Using VASP 6.6.1 with PBEsol, we search for the biaxial strain in the (110) plane at which Ca2OsH6 (Fm-3m) has a band gap of 2.631 eV, to within 0.004 eV. Runs can be done at -1, 0, +1 and +2 %, but not at any setting in between or beyond.

The search begins at 0 %, with a result of 2.624 eV. Since the result is too low and the direction is not yet known, we make a second run at +2 %. The result is 2.546 eV. The last step went the wrong way, so the next run is at -1 %, on the other side. It gives 2.633 eV. That is close enough to the target of 2.631 eV, so the search ends after three runs. Exactly 2.631 eV would correspond to about -0.78 %, interpolating between the runs.

The runs discussed so far are summarised below in the order they were done.

```json
[
  {"strain (%)": 0, "band gap (eV)": 2.624},
  {"strain (%)": 2, "band gap (eV)": 2.546},
  {"strain (%)": -1, "band gap (eV)": 2.633}
]
```